The aim is to determine at which strain along [110] under uniaxial stress the density of Na8PtIrO8 (P4/m) reaches 4.856 g/cm³, within 0.006 g/cm³. This is addressed with calculations at the PBEsol level in VASP 6.6.1. Calculations are available only at 0, +1.2, +2.4 and +3.6 %.

The first run, at 0 %, gives 4.894 g/cm³. Stretching a crystal usually lowers its density, as is known. As the value so far is too high, the search continues with +2.4 %, which produces 4.813 g/cm³. A straight line through the last two runs reaches the target at about +1.1 %. The nearest available setting lies at +1.2 %, where the result is 4.855 g/cm³. This lies within the tolerance, and no further runs are required.